Here 10 crystals of four elements are screened for a band gap of 1.61 eV, within 0.20 eV. The band gap of each candidate is computed separately with r2SCAN+rVV10 in VASP. The structures were not relaxed at the level used here. They were relaxed beforehand with PBE. The table below gives the known mean atomic mass for every candidate.

```
candidate    structure  mean atomic mass (u)
Ni2Pd2SiGe3         Pm                  72.0
SnPb4SeS4         I4mm                 115.5
K2TiAgF6         Fm-3m                  34.8
Li2TaPO6           R-3                  32.2
Li2TaVO6           R-3                  34.2
AlIn3Sb2As2        R3m                  95.6
Y2ScInN4          C2/m                  49.2
TiSnAs2S2         Imm2                  63.4
Y2MgSnS6         P-6m2                  51.3
YTaGe2O8         I-4m2                  45.3
```

For crystals of four elements, earlier results link mean atomic mass and band gap. Those with a higher mean atomic mass mostly have a smaller band gap. This relation guides the choice.

The first candidate, Li2TaPO6, gives 3.96 eV. The result is above the target. The next candidate, Ni2Pd2SiGe3, has a higher mean atomic mass of 72.0 u and gives 0.00 eV. A straight line through the last two results puts the target at a mean atomic mass of about 55.8 u. Of the crystals left, Y2MgSnS6 comes nearest (51.3 u) and gives 0.00 eV. Since the result is too low, Li2TaVO6 is chosen next for its lower mean atomic mass of 34.2 u. It yields 1.62 eV. The result meets the target of 1.61 eV within the tolerance. This crystal is the one sought, and the search ends after four runs.